The aim is to find the biaxial strain in the (0001) plane at which AlGaSbAs (R3m) has a volume per atom of 27.03 Å³, to within 0.05 Å³. Calculations were performed with PBE using the unnamed plane-wave code. The search is restricted to the computed settings, namely -0.8, 0, +0.8 and +1.6 %.

Starting at 0 %, the value obtained is 26.67 Å³. As stretching a crystal usually gives it more volume, and the value obtained so far was too low, the search continued with +0.8 %. The result was 27.00 Å³. With this result the target of 27.03 Å³ is met within the tolerance, and the search ends.